# Matching a required elastic constant C11 within a set of crystals of two elements

Calculations with r2SCAN+D3(BJ)-ATM in the unnamed plane-wave code are used to find, among 10 crystals of two elements, one whose elastic constant C11 equals 502 GPa within 10 GPa. One candidate is calculated at a time. For reference, the mean nearest-neighbour distances of the candidates, taken from earlier calculations, are as follows.

| candidate | structure | mean nearest-neighbour distance (Å) |
|---|---|---|
| VO2 | rutile | 1.9071 |
| InSb | zinc blende | 2.8260 |
| GaS | R-3m | 2.3301 |
| AlAs | wurtzite | 2.4476 |
| MgTe | rock salt | 2.9578 |
| GaSe | P6_3/mmc | 2.4447 |
| GaTe | P6_3/mmc | 2.5465 |
| AlP | wurtzite | 2.3624 |
| MgCl2 | R-3m | 2.4991 |
| Al2O3 | R-3c | 1.8523 |

Among crystals of two elements, a larger mean nearest-neighbour distance has mostly gone with a lower elastic constant C11 in earlier results, and the search uses this as a guide.

The first calculation, for AlAs, yields 142 GPa.

Since the result is below target, Al2O3 is chosen for its smaller mean nearest-neighbour distance of 1.8523 Å. It gives 506 GPa.

The result is close enough to 502 GPa, so this is the crystal that was looked for. The search took two runs.